We search 9 crystals that contain lanthanum for a formation energy of -3.40 eV/atom, within 0.10 eV/atom, running LDA in GPAW 26.7.0 for one candidate at a time. Here are the candidates with their known mean atomic masses:

```json
[
  {"candidate": "LaFeAsO", "structure": "P4/nmm", "mean atomic mass (u)": 71.4},
  {"candidate": "LaYTi2O6", "structure": "P-3m1", "mean atomic mass (u)": 42.0},
  {"candidate": "LaYAl2O6", "structure": "R32", "mean atomic mass (u)": 37.8},
  {"candidate": "LaPd2Sb2", "structure": "P4/nmm", "mean atomic mass (u)": 119.1},
  {"candidate": "LaBi3Se4", "structure": "Pm-3m", "mean atomic mass (u)": 135.2},
  {"candidate": "La2SnPbO6", "structure": "R3", "mean atomic mass (u)": 70.0},
  {"candidate": "LaVO4", "structure": "I4_1/amd", "mean atomic mass (u)": 42.3},
  {"candidate": "La2CoAuSb4", "structure": "P-4m2", "mean atomic mass (u)": 127.6},
  {"candidate": "La2GaAg4Pb", "structure": "R-3m", "mean atomic mass (u)": 123.3}
]
```

Earlier results for crystals that contain lanthanum show that those with a higher mean atomic mass mostly have a higher formation energy. We use this to guide the choice. The calculation for LaPd2Sb2, our first candidate, gives a formation energy of -0.91 eV/atom. That result is too high, so a crystal with a lower mean atomic mass comes next: LaYTi2O6, whose mean atomic mass is 42.0 u. It gives -3.47 eV/atom. This crystal meets the target, and the search ends after two runs.